Finding a chosen minimum optical phonon frequency among crystals of space group R3m

Which of these 15 crystals of space group R3m has a minimum optical phonon frequency of 50.9 cm⁻¹, within 3.0 cm⁻¹? The minimum optical phonon frequency is calculated with PET-OMAD-S in UPET 0.3.1, one candidate at a time. The table below gives the known mean atomic mass for each candidate.

\begin{tabular}{lr}
\hline
candidate & mean atomic mass (u) \\
\hline
HfSiC2 & 58 \\
GaCdSbSe & 96 \\
SiSn9 & 110 \\
Si3Ge7 & 59 \\
Ga3In2As2P3 & 68 \\
Ta3GeSnC3 & 96 \\
Al2Cu4Pt & 72 \\
ScAlB2N4 & 19 \\
Al3In2As2P3 & 55 \\
AlB3As2P2 & 34 \\
Zn4HgTe2Se3 & 95 \\
Mg2Cd2HgTe5 & 111 \\
Si7SnC8 & 26 \\
NaYAsBr & 67 \\
Si3Sn2C3 & 45 \\
\hline
\end{tabular}

The choice here is guided by earlier results for crystals of space group R3m, where a higher mean atomic mass has mostly come with a lower minimum optical phonon frequency.

1. The first candidate is Ta3GeSnC3, and its minimum optical phonon frequency comes out as 41.0 cm⁻¹.
2. That is below the target. Next comes Zn4HgTe2Se3, with a lower mean atomic mass of 95 u, and it gives 19.9 cm⁻¹.
3. Against the rule of thumb, Zn4HgTe2Se3 ends up further from the target. Clearly the mean atomic mass is not the only thing that matters here, so the search continues. Since the result is below the target, a crystal with a lower mean atomic mass comes next. NaYAsBr, at 67 u, gives 73.7 cm⁻¹.
4. The last two results, joined by a straight line, suggest a mean atomic mass of about 79 u. Next is therefore Al2Cu4Pt, at 72 u, the nearest remaining candidate, giving 50.7 cm⁻¹.

So this is the crystal in question, and the search stops after four runs.